# The minimum direct gap of crystals of space group Pm that contain sulfur: looking for a target value

Which of 11 crystals of space group Pm that contain sulfur has a minimum direct gap of 0.65 eV, within 0.09 eV? To find out, the minimum direct gap was calculated for one candidate after another with PBEsol in VASP 6.6.1.

For each of the candidates, the mean nearest-neighbour distance is known from previous calculations. These values are given below.

\begin{tabular}{lr}
\hline
candidate & mean nearest-neighbour distance (Å) \\
\hline
ZnCd3SeS3 & 2.438 \\
MgZn3S4 & 2.332 \\
Li2H2SO & 1.422 \\
Zn3Cd3Te4S2 & 2.536 \\
BaCdC2S2N2Cl2 & 1.864 \\
Ge6Te2Se3S & 2.684 \\
NaAgH2S2 & 1.786 \\
Sn4TeSeS2 & 2.686 \\
Rb2Se2SN2O3 & 1.771 \\
ZnCd2HgS4 & 2.427 \\
Rb2Y2S3O & 2.656 \\
\hline
\end{tabular}

Earlier results for crystals of space group Pm that contain sulfur show that those with a larger mean nearest-neighbour distance mostly have a smaller minimum direct gap, and this was used to guide the choice of candidates. First, Li2H2SO was calculated, and the result is 3.44 eV. Since the result is too high, I moved to Rb2Y2S3O, whose mean nearest-neighbour distance is larger at 2.656 Å, and this gives 2.12 eV. As this is too high, a crystal with a larger mean nearest-neighbour distance was needed, and Sn4TeSeS2, at 2.686 Å, gives 0.68 eV. As this falls within the tolerance, this crystal is the one sought, and no further crystals were examined.